This section determines the biaxial strain in the (0001) plane that gives Al2SeS (P-6m2) a maximum zone-centre phonon frequency without LO shift of 479.76 cm⁻¹, within 1.00 cm⁻¹, from PBE+D3(BJ) calculations in GPAW. The available settings are limited to -1.6, -0.8, 0, +0.8 and +1.6 %.

The first run, at 0 %, gives 484.42 cm⁻¹.

This is too high, and a single run does not show which way to go, so we add a run at -1.6 %. It gives 494.92 cm⁻¹.

From a straight line through the two most recent runs, the target lies at roughly +0.71 %. At +0.8 %, the closest available setting, we find 479.35 cm⁻¹.

This lies within the tolerance of the target, and the search ends here.